A crystal with a maximum instantaneous d-shell moment of 1.492 μB, to within 0.020 μB, is to be found among 9 crystals that contain titanium. Each candidate is calculated in turn with PBEsol+DMFT in w2dynamics 1.1.5 on the bands of Quantum ESPRESSO 7.5. Prior to these calculations, all structures were relaxed with r2SCAN. The calculations assume a paramagnet at 600 K.

Listed below, for each candidate, is the maximum lasting d-shell moment as obtained in earlier calculations.

| candidate | max. lasting moment of a d shell (μB) |
|---|---|
| TiCuW (P4/nmm) | 0.083 |
| TiCoN2 (P3m1) | 0.653 |
| ZrTiSi3Ge (C2) | 0.107 |
| Ti2CN (Pnnm) | 0.080 |
| CaTiN2 (P3m1) | 0.053 |
| TiTaAlC (P6_3mc) | 0.091 |
| Ti3Cu4 (I4/mmm) | 0.385 |
| ZrTiW2N2 (Amm2) | 0.101 |
| LaYTi2O6 (P4/mmm) | 0.178 |

In the earlier results for crystals that contain titanium, the maximum instantaneous d-shell moment was mostly larger for crystals whose maximum lasting d-shell moment is larger. This trend guided the order in which candidates were examined. TiTaAlC is calculated first. A maximum instantaneous d-shell moment of 1.554 μB is obtained. A crystal with a smaller maximum lasting d-shell moment is required, as the last value is too high. Ti2CN, whose maximum lasting d-shell moment is 0.080 μB, yields 1.492 μB. Ti2CN gives 1.492 μB and thus meets the target of 1.492 μB, after two runs in total.